The target is a lattice parameter a of 4.587 Å for MgHg2Te3 (I-4m2), within 0.001 Å, and the setting to be found is the share of Hg replaced by Cd. All runs use PBEsol in VASP 6.6.1. The available settings are limited to 0, 25, 50, 75 and 100 %, and no runs are possible between or beyond them.

Starting at 50 %, the calculation gives 4.594 Å. The value is above the target. With only one run it is not yet clear which direction lowers it, so the next run is at 100 %, which gives 4.585 Å. The target lies between the results at 50 % and 100 %, so the next run is at 75 %, between them. It gives 4.590 Å. No available setting meets the tolerance. The target of 4.587 Å lies between the results for the neighbouring settings 75 % and 100 %, but neither result is close enough. The nearer one is 100 %, at 4.585 Å. A straight line between the two results reaches 4.587 Å at about 90 %.